### Finding the biaxial strain in the (0001) plane at which Ag (P6_3/mmc) reaches a target volume per atom

To find the biaxial strain in the (0001) plane that brings the volume per atom of Ag (P6_3/mmc) to 16.825 Å³ (tolerance 0.030 Å³), we ran a series of EAM calculations in LAMMPS 22 Jul 2025. Only the settings -1.2, 0, +1.2 and +2.4 % are accessible in the present set of runs.

Starting from 0 %, we obtain 17.053 Å³. At this stage the result was too high. It is known that stretching a crystal usually gives it more volume, so -1.2 % was chosen next, giving 16.831 Å³. The result agrees with the target of 16.825 Å³ within the tolerance, so the search stopped here.